A search over biaxial strain in the (0001) plane for a target elastic constant C33 of ScAlN2 (P3m1)

At which biaxial strain in the (0001) plane does ScAlN2 (P3m1) have an elastic constant C33 of 223.4 GPa, within 7.0 GPa? We answer this question with PBEsol calculations in Quantum ESPRESSO. The calculations are possible at -4.5, -3, -1.5 and 0 % and at no other setting.

The first run, at 0 %, gives 171.8 GPa. I start at one end of the range, and the result falls short. This leaves settings on one side only. With -1.5 %, the value becomes 218.7 GPa. The result falls within the tolerance, so no further run is needed.